### Band gap of KMgF3 (cubic perovskite) as a function of pressure

PBE calculations in the unnamed plane-wave code locate the pressure that gives KMgF3 (cubic perovskite) a band gap of 6.89 eV, within 0.02 eV. We can run calculations only at -2, -1, 0, 0.3, 0.7, 1.5, 3, 5, 7.5 and 10 GPa.

The search begins at 5 GPa, which gives 7.44 eV. That lies above the target. One run cannot show which way to move, so the next run goes to 1.5 GPa and gives 7.12 eV. The linear estimate from the last two runs puts the target near -1.02 GPa. We run the closest setting, -1 GPa, and get 6.85 eV. The results at -1 GPa and 1.5 GPa fall on either side of the target, so we run 0.3 GPa in between and obtain 6.99 eV. The target lies between the results at -1 GPa and 0.3 GPa, so the next run uses 0 GPa, between them. It gives 6.96 eV. This search ends without a qualifying setting. The neighbouring settings -1 GPa and 0 GPa bracket the target of 6.89 eV, and neither falls within the tolerance. The closest result belongs to -1 GPa, at 6.85 eV. Linear interpolation between the two results gives about -0.64 GPa for the target.